The aim is to find, among 11 crystals of space group Cm, one with a band gap of 3.85 eV (tolerance 0.20 eV). Each candidate is calculated in turn with r2SCAN in VASP 6.6.1.

The mean atomic mass is already known for all candidates:

```json
[
  {"candidate": "MgZn3O4", "mean atomic mass (u)": 35.56},
  {"candidate": "HfO2", "mean atomic mass (u)": 70.16},
  {"candidate": "SnSe", "mean atomic mass (u)": 98.84},
  {"candidate": "Ga3AlAs4", "mean atomic mass (u)": 66.98},
  {"candidate": "Al2GaN3", "mean atomic mass (u)": 27.62},
  {"candidate": "ScAl3N4", "mean atomic mass (u)": 22.74},
  {"candidate": "AlGa3P4", "mean atomic mass (u)": 45.01},
  {"candidate": "SnO2", "mean atomic mass (u)": 50.24},
  {"candidate": "W2N3", "mean atomic mass (u)": 81.94},
  {"candidate": "CuI", "mean atomic mass (u)": 95.22},
  {"candidate": "YAl7N8", "mean atomic mass (u)": 24.36}
]
```

Earlier results for crystals of space group Cm show that those with a higher mean atomic mass mostly have a smaller band gap, which guides the choice. First up is AlGa3P4: 1.91 eV. Too low. Next is ScAl3N4, with the lower mean atomic mass of 22.74 u, giving 4.28 eV. A straight line through the last two results puts the target at a mean atomic mass of about 26.78 u. Closest among those left is Al2GaN3 (27.62 u), which gives 3.88 eV. That matches 3.85 eV within tolerance, and this crystal is the one looked for, found after three runs.